### Pressure required for a target density in CuPt (P4/mmm)

Calculations with PET-OMat-S in UPET 0.3.1 were used to find the pressure at which the density of CuPt (P4/mmm) came to 15.81 g/cm³, to within 0.05 g/cm³. Runs were available for 0, 3, 6, 9 and 12 GPa, and only for these.

A first run was made at 0 GPa. It gave 15.54 g/cm³. 6 GPa was run next and gave 16.02 g/cm³. It lay on the side indicated by physics, since pressure raises the density and the value so far had been too low. The straight line through the last two points crossed the target at about 3.4 GPa. At 3 GPa, the nearest setting, the result was 15.79 g/cm³. The search ended here, since the result was within the tolerance.